Target: minimum direct gap of GaInS2 (R3m) equal to 0.93 eV, tolerance 0.06 eV. Variable: number of layers. Method: PBE+D3(BJ). Program: GPAW. Runs are available only at the following settings: 1, 2, 3 and 4 layers.

At 1 layer, the calculated value is 2.12 eV. First run: boundary setting, value too high. Consequently only one direction is open. The next run, with 2 layers, returns 1.53 eV. The target has not yet been reached in the direction of the last step, so the setting is moved further, to 3 layers. Result: 1.20 eV. The last step went in the right direction but not far enough. The next run is at 4 layers, further on, and gives 0.93 eV. This is within the tolerance, and the search ends.